## Determination of the pressure at which Ta3VO10 (Pm) attains a target density

It was to be determined at which pressure the density of Ta3VO10 (Pm) comes to 7.041 g/cm³ within 0.020 g/cm³. Calculations were performed with UPET 0.3.1 at the PET-OMAD-S level. The accessible settings are restricted to 0, 2.5, 5 and 10 GPa, and no runs are possible at any other value.

Initially, 0 GPa was used, and 6.715 g/cm³ was obtained. So far the result is too low. It is known that pressure raises the density. Accordingly, 2.5 GPa is chosen as the next setting, and 6.801 g/cm³ is obtained.

A straight line through the last two runs reaches the target at about 9.5 GPa. The nearest available setting, 10 GPa, was used next and gave 7.034 g/cm³. This lies within the tolerance, and the search is ended.